Mo2TeSeS2 (P3m1): biaxial strain in the (0001) plane required for a specified volume per atom

Target: a volume per atom of 19.643 Å³ for Mo2TeSeS2 (P3m1), within 0.070 Å³. Setting varied: biaxial strain in the (0001) plane. Each run is calculated with LDA in CP2K. The set of permitted settings is limited to -2.4, -1.2, 0, +1.2 and +2.4 %.

At +2.4 %, the first run yields 20.015 Å³.

The current value is too high. Since stretching a crystal usually gives it more volume, the next run uses +1.2 %, which gives 19.677 Å³.

This value is close enough to the target, and the search stops here.